Here we have 12 films with (11-20) faces, and we want the one whose ionisation energy is 7.724 eV, give or take 0.080 eV. The ionisation energy of each candidate gets calculated with PBE in GPAW, one after the other. These calculations start from structures relaxed earlier with another method, namely PBEsol.

Here is the band gap for every candidate, taken from earlier calculations:

| candidate | crystal structure | film | band gap (eV) |
|---|---|---|---|
| KTlBr2(11-20) | P-3m1 | 9.0 Å | 3.172 |
| CsRbTiF6(11-20) | P3m1 | 12.1 Å | 4.552 |
| Hg2TeSe(11-20) | R3m | 11.2 Å | 0.386 |
| GaInN2(11-20) | – | 8 Å, In at the surface | 0.803 |
| ZnSnTeSe(11-20) | R3m | 10.2 Å | 1.046 |
| Al2GaP3(11-20) | P3m1 | 7.7 Å | 1.331 |
| NaBiSe2(11-20) | R3m | 4.9 Å | 1.455 |
| Na2YBiS4(11-20) | – | 8 Å, Y at the surface | 2.693 |
| CdS(11-20) | wurtzite | 8.2 Å | 1.912 |
| GaIn2N3(11-20) | P3m1 | 3.4 Å | 1.365 |
| Al2O3(11-20) | R-3c | 7.2 Å | 3.189 |
| ScCuS2(11-20) | P3m1 | 7.4 Å | 1.406 |

Going by earlier results for films with (11-20) faces, those whose band gap is larger mostly have an ionisation energy that is higher. That steers the next pick.

Our first calculation is for KTlBr2(11-20), which comes to 5.428 eV.

Below the target. Next is CsRbTiF6(11-20), whose band gap is larger at 4.552 eV, giving 7.755 eV.

So the search ends at CsRbTiF6(11-20), with 7.755 eV, after two runs.